The aim here is to find the biaxial strain in the (001) plane that gives HfTi3Se8 (C2/m) a volume per atom of 21.75 Å³, within 0.03 Å³. All runs use PBEsol, in VASP. Values can be obtained at -0.75, 0, +0.75 and +1.5 %, but not in between.

A first run is made at 0 %. The result is 21.55 Å³. The result so far is too low. Since stretching a crystal usually gives it more volume, the next setting is +1.5 %. It gives 21.99 Å³. A straight line through the last two points crosses the target at about +0.68 %. The run at +0.75 %, the nearest setting, gives 21.77 Å³. This is within the tolerance. The search ends here.

The following table gives every run in this section, in the order in which it was carried out.

| strain (%) | volume per atom (Å³) |
|---|---|
| 0 | 21.55 |
| 1.5 | 21.99 |
| 0.75 | 21.77 |